Goal: an in-plane stress of -0.4 GPa (within 0.1 GPa) for CsPbBr3 (Pnma), reached by changing the biaxial strain in the (001) plane. Calculations were done with PET-OMAD-S in UPET 0.3.1. Runs were only possible at -2.4, -1.2, +1.2 and +2.4 %.

Starting at +1.2 %, we obtained 0.3 GPa.

Because more stretching needs more tensile stress and the last result was too high, the next setting followed directly: -1.2 %. Its run gave -0.3 GPa.

The value was within the tolerance, so we stopped after two runs.